Among 15 crystals of four elements, I look for a Young's modulus of 257.8 GPa within 8.0 GPa. Each candidate is calculated in turn with PET-OMat-S in UPET. I start from the volume per atom values of the candidates, known from earlier calculations and collected in the following table.

```
candidate    structure  volume per atom (Å³)
Si3Ge2SnC2        Cmm2                  16.7
Ni2Cu3AgSn2        R3m                  14.7
KScTeS             R3m                  27.8
HfVWC3            P3m1                  10.6
HfCrWN3           P3m1                  10.2
NaInPtPb         F-43m                  21.4
Al6Ni3PtRu2     P4/mmm                  13.0
HfCoIr2Si4          Pm                  14.6
YIr2ReSi2         Cmmm                  16.6
Mn2GaAgSe4       I-42m                  25.6
Ta3Co3RuGe          R3                  14.7
Sr2ZnPdSi6          Cm                  19.2
Fe3CoNiPt         P4mm                  12.3
MgCd4SeS4          R3m                  26.3
Cd2GeSnAs4        Aem2                  28.2
```

Among crystals of four elements, a larger volume per atom has mostly gone with a lower Young's modulus in earlier results, and I rely on this to choose among the candidates. I start with HfCoIr2Si4, whose Young's modulus comes out as 177.5 GPa. Too low. A crystal with a smaller volume per atom comes next, namely HfCrWN3 at 10.2 Å³, which gives 253.6 GPa. This crystal matches the target of 257.8 GPa within the tolerance, so it is the one I was looking for. The search took two runs.